The target was a volume per atom of 23.28 Å³, within 0.05 Å³, for KLaSi4 (Pmmm), to be reached by choosing the biaxial strain in the (100) plane. The calculations were done with PBE in VASP. The settings open to the runs were limited to 0, +1, +2 and +3 %.

The search began at 0 %, which gave 22.95 Å³. The last value was too low. The next setting, +1 %, was taken from the side indicated by the fact that stretching a crystal usually gives it more volume, and the run gave 23.29 Å³. That value was close enough to 23.28 Å³, and the search stopped there, having taken two runs. By interpolation between the runs, the value would be exactly 23.28 Å³ at about +0.97 %.